Given 15 crystals that contain gallium, we look for one whose band gap equals 2.273 eV within 0.200 eV, calculating candidates one by one with PBEsol in SIESTA. These calculations start from structures relaxed with r2SCAN.

The mean atomic mass is already known for each candidate:

```
candidate           mean atomic mass (u)
ScGaO3 (R32)                        32.5
GaAuS2 (R-3m)                       82.7
Li4AlGa3O8 (P1)                     24.5
Al5GaSb6 (P3m1)                     77.9
Sc6Ga2O (Fm-3m)                     47.2
AlGaAg2Se4 (I-4)                    78.5
ScGaO3 (Pnma)                       32.5
HfZn3Ga3 (R-3m)                     83.4
ScGaIn2N4 (I-4m2)                   50.0
Ga7SbAs8 (Pm)                       75.6
GaW3 (Pm-3n)                       155.3
Ti3GaC2 (P6_3/mmc)                  39.6
YGaO3 (Pnma)                        41.3
Ga3AlAs4 (R3m)                      67.0
Ga2InAsN2 (Cm)                      59.5
```

The choice is guided by a trend seen in earlier results for crystals that contain gallium: a higher mean atomic mass mostly comes with a smaller band gap.

For YGaO3, the first candidate, the calculation gives 3.894 eV.

The value exceeds the target, so the choice moves to a higher mean atomic mass. Ga7SbAs8 (75.6 u) gives 0.000 eV.

The line through the two most recent results reaches the target near a mean atomic mass of 55.6 u. We take Ga2InAsN2 (59.5 u) and obtain 0.000 eV.

This is too low, so a crystal with a lower mean atomic mass is tried next: Sc6Ga2O, whose mean atomic mass is 47.2 u. It gives 0.000 eV.

Result: no crystal found. The target was 2.273 eV, and by the guiding rule the mean atomic mass of a suitable crystal should lie between 41.3 u and 47.2 u. None of the candidates not yet tried has mean atomic mass in this interval. The nearest value obtained was 3.894 eV, for YGaO3.